The search covers 12 crystals of three elements. The goal is a mean nearest-neighbour distance within 0.05 Å of 2.57 Å, computed with LDA in CP2K 2026.2 for one candidate after another.

The mean atomic mass of each candidate is known in advance and given below.

| candidate | structure | mean atomic mass (u) |
|---|---|---|
| Al3InN4 | P3m1 | 31 |
| FePbO2 | P4/mmm | 74 |
| Ga5CuSe8 | P-42m | 75 |
| PbTiO3 | P4mm | 61 |
| AlAgTe2 | P-42_1m | 98 |
| GaIn3Se4 | P3m1 | 91 |
| Y2C3N6 | C2/m | 27 |
| P3H5O10 | P-1 | 14 |
| YIn7N8 | P4/mmm | 63 |
| MgMnO2 | P3m1 | 28 |
| Ni2AgGe | Heusler | 74 |
| In2Bi3Sb | P-6m2 | 163 |

In earlier results on crystals of three elements, the mean nearest-neighbour distance was mostly larger for those with a higher mean atomic mass. This trend guides the choice. We begin with FePbO2. Its mean nearest-neighbour distance comes out as 2.35 Å. To raise the value, the next choice has a higher mean atomic mass: GaIn3Se4, with 91 u, giving 2.58 Å. That matches the target of 2.57 Å, and the search among the crystals stops here.